### Search among crystals of space group Cm for a wanted effective hole mass

Among 12 crystals of space group Cm, we looked for a crystal with an effective hole mass of 0.352 mₑ, within 0.030 mₑ. Each candidate was calculated separately with SCAN in VASP 6.6.1. Before these calculations, the structures were relaxed with r2SCAN.

The table below gives the band gap for each candidate, taken from calculations made earlier.

```
candidate    band gap (eV)
Al3InSb3As           0.564
Zn3SeS2              2.218
Zn7Te5SeS            1.325
Sc3Al2InN6           1.631
Ti2SnPb3O9           2.740
Mg5HgTe6             1.880
Mg2SeS               3.566
Si5SnC6              1.205
ScAlN2               3.626
AlGa2SbAs2           0.745
Ge5SnC6              1.647
Sc3Al3Ga2N8          1.918
```

For crystals of space group Cm, earlier results had shown that the band gap and the effective hole mass mostly rose together, with a larger band gap giving a larger effective hole mass. We relied on this when choosing.

1. The search began with Sc3Al3Ga2N8. Its effective hole mass was calculated as 0.480 mₑ.
2. That was too high, so a crystal with a smaller band gap came next: Ge5SnC6, whose band gap was 1.647 eV. It gave 0.347 mₑ.

With this result close enough to 0.352 mₑ, the search among the crystals was complete.